Searching among crystals of space group I-42m for a target formation energy

We search among 12 crystals of space group I-42m for a crystal with a formation energy of -0.940 eV/atom, within 0.030 eV/atom. We calculate the formation energy for one candidate at a time with PBEsol in the unnamed plane-wave code. We list the volume per atom of all candidates, taken from earlier calculations, in the table below.

| candidate | volume per atom (Å³) |
|---|---|
| Mg2GaAuS4 | 21.6 |
| ZnAl2SiAs4 | 22.1 |
| Ge4SnPb3 | 30.8 |
| Cu2HgSnSe4 | 24.1 |
| In4GeSb2Se | 32.0 |
| LiGa2CuTe4 | 27.7 |
| Li3PS4 | 19.1 |
| MgAg2SnS4 | 23.2 |
| Au2HgSiSe4 | 24.9 |
| Ca2AlAgTe4 | 36.0 |
| NaGa2CuTe4 | 30.0 |
| LaLuY2O6 | 14.4 |

In earlier results for crystals of space group I-42m, crystals with a larger volume per atom mostly show a higher formation energy. The search relies on this trend. The first candidate is Cu2HgSnSe4, whose formation energy comes out at -0.257 eV/atom. Since the result is too high, the next candidate has a smaller volume per atom. Li3PS4 (19.1 Å³) gives -0.954 eV/atom. With this result inside the tolerance, the search identifies this crystal and concludes after two runs.